Search over pressure for a target mean nearest-neighbour distance of ZrTiW2Si4 (Pmm2)

The task is to find the pressure at which the mean nearest-neighbour distance of ZrTiW2Si4 (Pmm2) reaches 2.552 Å, within 0.002 Å. This is determined by calculations with PBE in VASP 6.6.1. Calculations are available only at the following settings: 0, 4, 8 and 16 GPa.

At 0 GPa, the calculated value is 2.593 Å.
The last value is too high. Because pressure usually brings the atoms closer together, the search moves to 4 GPa. The result there is 2.583 Å.
The linear estimate is 16.4 GPa. The next run is therefore at 16 GPa, and it gives 2.552 Å.
This is within the tolerance, and the search ends.